**A worked search: the minimum direct gap of crystals that contain aluminium**

In this example we had 12 crystals that contain aluminium and wanted to find one with a minimum direct gap of 3.51 eV, within 0.20 eV. We calculated the minimum direct gap with r2SCAN in VASP 6.6.1, one candidate at a time. For every candidate, the mean atomic mass was known in advance. It is given in the table below.

| candidate | structure | mean atomic mass (u) |
|---|---|---|
| Al2InSb2As | Imm2 | 81.20 |
| LaAlS3 | R-3c | 52.41 |
| AlCuS2 | I-42d | 38.66 |
| YAlGa2N4 | I-4 | 38.92 |
| Sc3AlGa3N7 | Cm | 33.50 |
| Li5AlO4 | Pmmn | 12.57 |
| Al8Sb3As3P2 | P3m1 | 54.24 |
| Cs3AlF6 | Fm-3m | 53.97 |
| Al2GaSb3 | P3m1 | 81.49 |
| YAlGaN3 | Imm2 | 37.94 |
| Al3SbP2 | Imm2 | 44.11 |
| LaScAl2O6 | I-42m | 33.38 |

Among crystals that contain aluminium, a higher mean atomic mass had mostly gone together with a smaller minimum direct gap in earlier results. This pattern helped us decide which candidate to try.

We started with Li5AlO4. Its minimum direct gap was 5.88 eV.

The last value was too high, so we looked for a higher mean atomic mass. With 33.50 u, Sc3AlGa3N7 fit, and it gave 1.74 eV.

Too low. We moved to a crystal with a lower mean atomic mass and chose LaScAl2O6, at 33.38 u. Its result was 3.47 eV.

This crystal met the target of 3.51 eV within the tolerance, so we stopped.